## On the pressure required for a given mean nearest-neighbour distance of Cd3HgTe4 (P-43m)

For Cd3HgTe4 (P-43m), the pressure is sought at which the mean nearest-neighbour distance equals 2.7714 Å within a tolerance of 0.0060 Å. The calculations are done with PBEsol in ABINIT. A run may be performed at each of the settings 0, 2, 4 and 8 GPa, but at no other setting.

The initial calculation at 0 GPa yields 2.8136 Å. With the value too high, the choice of the next setting follows from physics: pressure usually brings the atoms closer together. The run at 2 GPa gives 2.7734 Å. The result agrees with the target of 2.7714 Å within the tolerance, so the search is complete after two runs.